# The Young's modulus of crystals of space group R-3m: selecting a candidate with a desired value

Among 9 crystals of space group R-3m, a crystal is sought with a Young's modulus of 120.15 GPa, within a tolerance of 10.00 GPa. The Young's modulus of each candidate is calculated in turn with PET-MAD-S 1.6, using UPET 0.3.1. Previous calculations supply the following values of the mean nearest-neighbour distance for the candidates.

| candidate | mean nearest-neighbour distance (Å) |
|---|---|
| Mg4GaBi | 2.766 |
| Zr2Mo2C3N | 2.216 |
| Li4AgBr5 | 2.756 |
| Li4AgI5 | 3.002 |
| GaP | 2.291 |
| Mg5Te3Se2 | 2.856 |
| MgSn2Bi2 | 3.065 |
| Ta4NbC5 | 2.228 |
| ZnAl7 | 2.789 |

Among crystals of space group R-3m, a larger mean nearest-neighbour distance has in earlier results mostly gone together with a lower Young's modulus. The search draws on this tendency. The first calculation, for Mg5Te3Se2, gives a Young's modulus of 87.46 GPa. The result lies below the target. A candidate with a smaller mean nearest-neighbour distance is therefore selected, namely Li4AgBr5, at 2.756 Å, and its calculation yields 44.05 GPa. With Li4AgBr5, the result moves away from the target, in contrast to what the rule of thumb suggests. Since the mean nearest-neighbour distance is clearly not decisive by itself, the search is continued. Since the value falls short of the target, the next candidate should have a smaller mean nearest-neighbour distance. The choice falls on GaP (2.291 Å), which gives 124.87 GPa. Accordingly, this is the crystal that was looked for, and no further candidates need be examined.